The biaxial strain in the (0001) plane giving NaInS2 (R-3m) a density of 3.894 g/cm³ (within 0.008 g/cm³) is sought. Each run uses PBEsol in the unnamed plane-wave code. Runs are available only at 0, +1, +2 and +3 %.

Initial setting 0 %, result 4.043 g/cm³. Value so far is too high. Since stretching a crystal usually lowers its density, the next setting is +1 %, which gives 3.992 g/cm³. From a linear fit to the last two runs, target near +2.9 %. Closest setting +3 % gives 3.893 g/cm³. The result is close enough to 3.894 g/cm³. Search ends.